**The minimum direct gap of crystals of space group R-3 that contain oxygen and the search for a wanted value**

The target is a minimum direct gap of 4.52 eV, with a tolerance of 0.10 eV, and the candidates are 13 crystals of space group R-3 that contain oxygen. Their minimum direct gap is calculated one by one with PBEsol in SIESTA 5.4.2. Before these calculations, the structures were relaxed with a different method, r2SCAN. For all candidates the mean atomic mass is available in advance, as shown below.

<table>
<tr><th>candidate</th><th>mean atomic mass (u)</th></tr>
<tr><td>La2YAlO6</td><td>49</td></tr>
<tr><td>NaNbO3</td><td>33</td></tr>
<tr><td>ScSbO3</td><td>43</td></tr>
<tr><td>NaBiO3</td><td>56</td></tr>
<tr><td>Ba3WO6</td><td>69</td></tr>
<tr><td>LuSbO3</td><td>69</td></tr>
<tr><td>BiSbO3</td><td>76</td></tr>
<tr><td>Lu2YAlO6</td><td>56</td></tr>
<tr><td>La4ZrSi2O12</td><td>47</td></tr>
<tr><td>TlSbO3</td><td>75</td></tr>
<tr><td>In6WO12</td><td>56</td></tr>
<tr><td>YSc2AlO6</td><td>30</td></tr>
<tr><td>Ba2TaBiO6</td><td>76</td></tr>
</table>

Earlier results for crystals of space group R-3 that contain oxygen indicate that a higher mean atomic mass mostly goes together with a smaller minimum direct gap. The choice of candidates was based on this.

For La4ZrSi2O12, the first candidate, the minimum direct gap is 3.80 eV.

As this is below the target, the next candidate is ScSbO3, whose mean atomic mass of 43 u is lower. Its calculation yields 2.88 eV.

The calculation for ScSbO3 departs from the expected trend and moves away from the target. This indicates that other factors besides the mean atomic mass play a part. The search continues with the remaining candidates. Since the result lies below the target, the next candidate should have a lower mean atomic mass. This is YSc2AlO6, with 30 u, and its calculation gives 4.50 eV.

The result agrees with the target of 4.52 eV within the tolerance, and the search among the crystals ends here.